Candidates from crystals that contain molybdenum with a prescribed volume per atom

The aim of this search is to identify, among 13 crystals that contain molybdenum, one whose volume per atom equals 17.3 Å³ to within 0.2 Å³. Each candidate was calculated individually with MACE at the MACE-MPA-0 level.

For all candidates, the mean atomic mass is available beforehand, as listed below.

| candidate | mean atomic mass (u) |
|---|---|
| NbCo4Mo (C2/m) | 70.76 |
| Au4Mo (C2/m) | 176.77 |
| VWMoSi6 (Fmm2) | 55.47 |
| Ru6MoSi6 (P6/mmm) | 66.99 |
| W6Mo (R-3) | 171.28 |
| NbAl6Mo (Cmmm) | 43.84 |
| MoC (zinc blende) | 53.98 |
| Ga2Fe3Mo3C2 (P-4m2) | 61.89 |
| MgMoPb2O6 (I4/m) | 63.06 |
| WMo6 (R-3) | 108.51 |
| MoGe (P2_13) | 84.29 |
| Zr2Nb2MoC5 (R-3m) | 52.43 |
| Ta2MoN3 (R32) | 83.31 |

Previous results for crystals that contain molybdenum show a general tendency for the volume per atom to be larger when the mean atomic mass is higher, and candidates were chosen with this in mind.

1. Starting with WMo6, the calculated volume per atom is 15.7 Å³.
2. This is too low, so a crystal with a higher mean atomic mass was chosen next: W6Mo, with a mean atomic mass of 171.28 u. It gives 16.0 Å³.
3. Being below the target, this result points to a higher mean atomic mass. Au4Mo, with 176.77 u, was therefore calculated next and gives 17.4 Å³.

This is the crystal sought, identified after three runs.